**Na6CdSn2 (C2/m): finding the biaxial strain in the (100) plane that gives the wanted volume per atom**

Goal: a volume per atom of 28.62 Å³ for Na6CdSn2 (C2/m), within 0.08 Å³, by adjusting the biaxial strain in the (100) plane. Calculations: PET-MAD-S 1.6, UPET. The only settings available for runs are -3, -2, -1 and 0 %.

I began with 0 % and got 28.80 Å³.

The result so far is too high. Since stretching a crystal usually gives it more volume, I moved to -2 %, which gives 27.99 Å³.

Since -2 % and 0 % bracket the target, the next run is at -1 %, between them, giving 28.38 Å³.

The search ends without a match. The target of 28.62 Å³ lies between the results for -1 % and 0 %, which are neighbouring settings, but neither is within the tolerance. The closest is 0 %, with 28.80 Å³. A straight line between the two results reaches the target at about -0.4 %.

The table below lists every run from this page in the order they were done.

| strain (%) | volume per atom (Å³) |
|---|---|
| 0 | 28.80 |
| -2 | 27.99 |
| -1 | 28.38 |